**Screening of crystals of space group I-4m2 for a wanted minimum direct gap**

The search concerns 13 crystals of space group I-4m2, of which one with a minimum direct gap of 1.0 eV (within 0.1 eV) is wanted. Each minimum direct gap is calculated separately with PBEsol in SIESTA 5.4.2. The crystal structures had been relaxed beforehand with r2SCAN. Values of the mean atomic mass are known for all candidates and are summarised below.

```
candidate   mean atomic mass (u)
Cd5TeSe2S2                    91
LaNbSi2O8                     35
NbAlSiGeO8                    29
Al5As3P2                      42
ScAlIn2N4                     45
LuNbSiGeO8                    41
B3AsP2                        28
YNbSiGeO8                     34
Sc2GeTe4                      96
ScNbSi2O8                     27
NbAlSi2O8                     25
Mg4CdO5                       29
ScNbSiGeO8                    31
```

Earlier results for crystals of space group I-4m2 indicate that a higher mean atomic mass mostly comes with a smaller minimum direct gap, and the candidates are chosen with this in mind.

As the first candidate, YNbSiGeO8 is calculated, and its minimum direct gap comes out as 2.9 eV.

This is too high, so a crystal with a higher mean atomic mass is taken next: Cd5TeSe2S2, with 91 u. It gives 0.5 eV.

This is too low, so a crystal with a lower mean atomic mass is taken next: ScAlIn2N4, with 45 u. It gives 1.0 eV.

With this result, the search is concluded. This crystal meets the target.